Finding the strain along [100] under uniaxial stress that gives Sc2Ti2O7 (C2/m) a set minimum direct gap

The minimum direct gap of Sc2Ti2O7 (C2/m) depends on the strain along [100] under uniaxial stress. We look for the setting that gives 4.31 eV, within 0.01 eV. Each run uses r2SCAN in VASP. Before these calculations we relax all structures with PBEsol. We restrict the search to the settings we can compute, which are -0.75, 0, +0.75 and +1.5 %.

The search starts at 0 %, with a result of 4.26 eV. Too low. To find the direction we need a second point. At -0.75 % the result is 4.22 eV.

The linear estimate from the last two runs is about +0.94 %. The nearest setting we can use is +0.75 %. The result is 4.31 eV. This is close enough. We end the search here.